There are 9 crystals that contain scandium to choose from, and the aim is a shear modulus of 42.39 GPa, within 4.00 GPa. Each candidate's shear modulus is computed separately at the PET-OMat-S level in UPET.

Previous calculations provide the mean nearest-neighbour distance for all of the candidates. These values are given below.

| candidate | structure | mean nearest-neighbour distance (Å) |
|---|---|---|
| ScIn3 | Cu3Au type | 3.22 |
| ScTiSi | P4/nmm | 2.73 |
| La2ScAlO6 | Pm | 2.00 |
| Sc2GaInN4 | Cmmm | 2.21 |
| Sc2V2CoCu | P4/mmm | 2.68 |
| GdScSi2 | Amm2 | 2.67 |
| Sc2TeSe | R-3m | 2.78 |
| YSc2GaN4 | I4/mmm | 2.20 |
| CaMgSc4Se8 | F-43m | 2.68 |

In earlier results for crystals that contain scandium, the mean nearest-neighbour distances and shear moduli have mostly moved in opposite directions, a larger mean nearest-neighbour distance usually meaning a lower shear modulus. The selection follows this pattern. First in line is ScIn3, with a calculated shear modulus of 17.71 GPa. As the result falls short of the target, the next candidate should have a smaller mean nearest-neighbour distance. Sc2TeSe, with 2.78 Å, yields 33.05 GPa. To raise the result, a candidate with a smaller mean nearest-neighbour distance is needed, and Sc2V2CoCu (2.68 Å) is calculated next, giving 41.03 GPa. As the value lies within the tolerance of the target, this crystal is the one sought, found after three runs.